**Searching among crystals of four elements for a given formation energy**

Which of 12 crystals of four elements reaches a formation energy of -3.02 eV/atom, within 0.09 eV/atom, is settled by calculation. With MACE-MPA-0+D3(BJ) in MACE, the candidates are treated one at a time.

For each candidate, the mean nearest-neighbour distance is already known from previous calculations, and the table below gathers them.

```
candidate    structure  mean nearest-neighbour distance (Å)
CaZr2PbO6         Amm2                               2.1249
Y2GaInO6         P-6m2                               2.0708
Al2CuAuS4          I-4                               2.2943
HfSiN2O             Cc                               1.7248
Y2TaNbO8            P2                               1.9877
Nb2BiSbCl16         C2                               2.3936
InAgP2O6            C2                               1.7259
NaLiTa2O6         Amm2                               1.9961
CsLiTa2O6         Amm2                               2.0275
Cs2BaPbI6       P4/mmm                               3.4562
Bi4Te4SeS         P2/m                               3.0321
MgZn3CdO5          R3m                               1.9986
```

Earlier results for crystals of four elements show that those with a larger mean nearest-neighbour distance mostly have a higher formation energy. This guides the choice of the next candidate.

Starting with Y2TaNbO8, we find a formation energy of -3.40 eV/atom. The value falls short, so we pick CaZr2PbO6, whose mean nearest-neighbour distance is larger at 2.1249 Å. It yields -3.03 eV/atom. This crystal satisfies the search, which ends here after two runs.